There are 9 crystals that contain indium to choose from. The aim is a formation energy of -1.8861 eV/atom, within 0.0400 eV/atom. Candidates are calculated one after the other with SevenNet-l3i5 in SevenNet 0.13.0.

For each candidate, earlier calculations provide the mean nearest-neighbour distance. The table collects these values.

```
candidate,mean nearest-neighbour distance (Å)
GaInCu2Te4 (I-4),2.6394
MgIn2O4 (spinel),2.0990
AlInAu (half-Heusler),2.7701
Lu3In2P5 (C2/m),2.7507
In2AuSn (P3m1),2.9814
InNi3Sn2 (P6/mmm),2.6340
Ga2In2SbP3 (R3m),2.4658
Al2In3Sb3As2 (R3m),2.6883
YScInN3 (P3m1),2.3451
```

Earlier results for crystals that contain indium show a pattern. Those with a larger mean nearest-neighbour distance mostly have a higher formation energy. This guides our choice among them. The search begins with Al2In3Sb3As2, which gives -0.1737 eV/atom. The value is too high. We therefore choose a crystal with a smaller mean nearest-neighbour distance. That crystal is MgIn2O4, with 2.0990 Å. It gives -1.8817 eV/atom. This crystal meets the target within the tolerance. No further candidates are needed.